Finding a target elastic constant C11 within crystals that contain copper

Task: among 15 crystals that contain copper, find one with an elastic constant C11 of 105.34 GPa, within 7.00 GPa. The elastic constant C11 is calculated one candidate at a time with PBEsol in the unnamed plane-wave code. Candidates and their volume per atom, from earlier calculations:

\begin{tabular}{lr}
\hline
candidate & volume per atom (Å³) \\
\hline
Sc3CuO (Pm-3m) & 15.7 \\
Ta2CuRu (P4mm) & 15.1 \\
MgCuBi (half-Heusler) & 21.2 \\
ZrZnCu2Se4 (I-4) & 22.5 \\
LiCuO2 (R-3m) & 8.5 \\
CaCu2S2 (I4/mmm) & 16.1 \\
Ti2AlCu (P4/mmm) & 14.6 \\
Na2LiCuTe2 (P-6m2) & 23.6 \\
AlCd2Cu5 (I4/mmm) & 13.7 \\
MgZn2Cu (P4/mmm) & 14.6 \\
Ti3Cu2 (I4/mmm) & 14.4 \\
GaCuSiSe4 (I-4) & 22.6 \\
Ta2Al5Cu (P4/mmm) & 15.4 \\
CuPd3 (I4/mmm) & 13.8 \\
ZnCuO2 (P-4m2) & 11.5 \\
\hline
\end{tabular}

Earlier results for crystals that contain copper show that a larger volume per atom mostly goes with a lower elastic constant C11. This guides the choice.

Starting with ZnCuO2 gives 198.13 GPa. The last result is above the target, so the search moves to a larger volume per atom. CaCu2S2, with 16.1 Å³, gives 159.97 GPa. The last two points suggest, on a straight line, a volume per atom of about 22.7 Å³. With 22.6 Å³, GaCuSiSe4 is the closest remaining choice, giving 67.90 GPa. Joining the last two results by a straight line points to a volume per atom of roughly 20.0 Å³. MgCuBi lies nearest with 21.2 Å³ and yields 101.29 GPa. That matches 105.34 GPa within the tolerance, so this is the crystal.